# Which biaxial strain in the (001) plane gives NaSrIn3P4 (P-43m) the wanted volume per atom?

Here I looked for the biaxial strain in the (001) plane that gives NaSrIn3P4 (P-43m) a volume per atom of 28.20 Å³, allowing a deviation of 0.04 Å³. All runs used r2SCAN in VASP. One thing to be aware of is that the setting cannot be varied freely. Runs are possible at 0, +1, +2 and +3 % and at no other values.

The first run, at 0 %, gives 27.68 Å³. The current result is too low, and stretching a crystal usually gives it more volume. Putting those two together, the next setting to try was +1 %. It gave 27.95 Å³.

A linear estimate from the last two runs suggests +1.9 %. I ran the nearest available setting, +2 %, and got 28.21 Å³. That is within the tolerance, so the search stops here.